This memo records a search for the biaxial strain in the (100) plane at which ZnCdSeS (Pmm2) reaches a mean nearest-neighbour distance of 2.4237 Å, give or take 0.0010 Å. All runs use PBEsol in GPAW. I can run the calculation at 0, +0.75, +1.5 and +2.25 % and at no other setting.

A first calculation at +2.25 % yields 2.4367 Å. The value so far is too high. Since stretching a crystal usually moves its atoms apart, I moved to +1.5 %, which gave 2.4297 Å. From the last two runs, a linear estimate points to about +0.86 %, so I chose +0.75 % as the nearest available setting. It gives 2.4232 Å. The result is within tolerance of the target, so no further runs are needed. Total: three runs.